At what share of As replaced by Sb does GaAl3As4 (Amm2) have a lattice parameter c of 12.283 Å, within 0.050 Å? PBEsol runs in VASP are used to find out. At 0, 25, 50, 75 and 100 % a run is possible, and at no other setting.

At 0 %, the first result is 11.347 Å. Already at an end of the range, the first run gave a value that is too low. That leaves settings on one side only. Next is 50 %, which gives 11.838 Å. From the last two runs, a linear estimate gives roughly 95 %. 100 % is the nearest setting on offer, and it yields 12.303 Å. Close enough to 12.283 Å. The search stops after three runs.